Which of 14 crystals that contain magnesium has a longitudinal speed of sound of 5.38 km/s, within 0.20 km/s? To find out, the longitudinal speed of sound is calculated with PET-MAD-S 1.6 in UPET for one candidate at a time. As a guide, the following table lists the known mean atomic mass of each candidate.

| candidate | mean atomic mass (u) |
|---|---|
| MgCd2C3N6 (C2/m) | 30.77 |
| Mg2GaAgS4 (I-42m) | 44.31 |
| Mg2CdHg2Te5 (C222) | 120.02 |
| MgS (rock salt) | 28.18 |
| MgAl2Se4 (spinel) | 56.31 |
| Mg3SbAs (P2/m) | 53.92 |
| Ca2Mg4As3N (Cm) | 41.61 |
| MgCdO2 (P4/mmm) | 42.18 |
| Mg4SnN4 (P-43m) | 30.22 |
| MgCu7Se2S6 (P3m1) | 51.21 |
| MgTe (P6_422) | 75.95 |
| CaMgNF (I-4m2) | 24.35 |
| MgPb2Se3 (P-3m1) | 112.60 |
| MgGeN2 (R-3m) | 31.24 |

Among crystals that contain magnesium, a higher mean atomic mass mostly goes with a lower longitudinal speed of sound, as earlier results show. This tells us which candidates to try first.

The first candidate is CaMgNF. Its longitudinal speed of sound is 7.29 km/s. To bring the value down, the next candidate is MgAl2Se4, with a higher mean atomic mass, namely 56.31 u. Its result is 5.16 km/s. If the value changed linearly with the mean atomic mass, the target would lie at about 53.01 u. Of the candidates still open, Mg3SbAs (53.92 u) is the closest, and it gives 4.43 km/s. Contrary to the rule of thumb, Mg3SbAs takes us further from the target. The mean atomic mass evidently does not decide the matter alone, and we continue. To raise the value, the next candidate is Ca2Mg4As3N, with a lower mean atomic mass, namely 41.61 u. Its result is 5.41 km/s. This crystal therefore meets the target of 5.38 km/s within the tolerance, and the search ends after four runs.